Our goal is a crystal with a minimum direct gap of 1.41 eV, allowing 0.20 eV either way. There are 14 crystals of two elements to choose from, and each calculation, done with r2SCAN+SOC in the unnamed code, covers one of them.

Earlier calculations give the mean nearest-neighbour distance for each candidate, as listed here.

```
candidate           mean nearest-neighbour distance (Å)
CdS (wurtzite)                                    2.543
BiO2 (C2/c)                                       2.111
WO3 (ReO3 type)                                   1.897
Al2Ru (Fddd)                                      2.570
PbF2 (Pnma)                                       2.403
FeTe2 (Pnnm)                                      2.555
GaN (wurtzite)                                    1.946
FeSe2 (Pnnm)                                      2.361
GeO2 (P4_12_12)                                   1.744
AlN (wurtzite)                                    1.888
SnS (rock salt)                                   2.902
SbF3 (Fm-3m)                                      2.436
GaAs (zinc blende)                                2.454
Ta2O5 (C2/m)                                      1.867
```

For crystals of two elements, earlier results show the mean nearest-neighbour distance and the minimum direct gap mostly moving in opposite directions, so a larger mean nearest-neighbour distance suggests a smaller minimum direct gap. That guides our choice.

Starting with SbF3, we get 3.99 eV.

Too high a result points to a larger mean nearest-neighbour distance, and SnS, at 2.902 Å, is calculated next, yielding 0.17 eV.

Being below the target, the result points to a smaller mean nearest-neighbour distance. For Al2Ru (mean nearest-neighbour distance 2.570 Å), the calculation gave 1.32 eV.

So this crystal is the one we were looking for.